### Which of the crystals that contain strontium reaches a given band gap

Which of 13 crystals that contain strontium has a band gap of 2.47 eV, within 0.10 eV? We calculate the band gap with PBE+D3 in CP2K, one candidate after another.

Each candidate comes with a known mean atomic mass, collected in the table below.

```
candidate,mean atomic mass (u)
SrO (zinc blende),52
BaSrI2F2 (R-3m),86
Sr3GeO (Pm-3m),70
SrO (P6_3/mmc),52
SrCd2As2 (P-3m1),92
SrLiIn3P4 (P-43m),63
Sr2Li2Mg2O5 (P-3m1),29
SrS (rock salt),60
SrSbP (P4/nmm),80
Sr2CuI2O2 (I4/mmm),75
SrCa2SnF8 (P4mm),37
SrCa3 (P6_3/mmc),52
Sr4P2O (I4/mmm),61
```

Among crystals that contain strontium, a higher mean atomic mass mostly goes with a smaller band gap, according to earlier results. The search uses this to pick the next candidate.

We begin with Sr2Li2Mg2O5, which gives 3.34 eV. We continue with SrCa2SnF8, whose mean atomic mass is higher at 37 u, because the last result is too high. This yields 3.75 eV. The result for SrCa2SnF8 goes against the rule of thumb and away from the target, showing that the mean atomic mass does not settle the question alone. Since the result is too high, the next candidate has a higher mean atomic mass. We choose SrO (zinc blende) (52 u) and obtain 2.53 eV. This crystal meets the target of 2.47 eV, and the search stops.